### Search over biaxial strain in the (110) plane for the Fermi velocity of TiRu (CsCl type)

TiRu (CsCl type), Fermi velocity. Want 6.485 ×10⁵ m/s, within 0.020 ×10⁵ m/s. Will scan biaxial strain in the (110) plane. LDA calculations in Elk. Crystal structures: relaxed with PBEsol first. The values here were calculated on those. The available settings are -1.6, -0.8, 0, +0.8 and +1.6 %. Nothing in between can be run.

Initial setting 0 %. Got 6.655 ×10⁵ m/s. Too high. One run does not show which way to go. Second run at −1.6 %: 6.795 ×10⁵ m/s. By a straight line through the last two points, the target lies at about +1.94 %. The run at +1.6 %, the closest setting available, gives 6.476 ×10⁵ m/s. This is within the tolerance of the target. The search ends.